**Target density of states near the Fermi level of Pd (fcc) and the corresponding pressure**

For Pd (fcc), the pressure that brings the density of states near the Fermi level to 2.074 states/eV per atom within 0.004 states/eV per atom was sought through calculations with WC in FLEUR. Relaxation of the crystal structures had been carried out with PBEsol before these calculations. The settings available for the runs are limited to 0, 2.5, 5 and 7.5 GPa.

A first run was made at 0 GPa and gave 2.128 states/eV per atom. With the first run placed at the end of the range and its value found to be too high, the settings on one side were excluded. The calculation at 5 GPa followed and gave 2.072 states/eV per atom. With this, the target was reached to within the tolerance after two runs in total. Interpolation between the runs places exactly 2.074 states/eV per atom at about 4.82 GPa.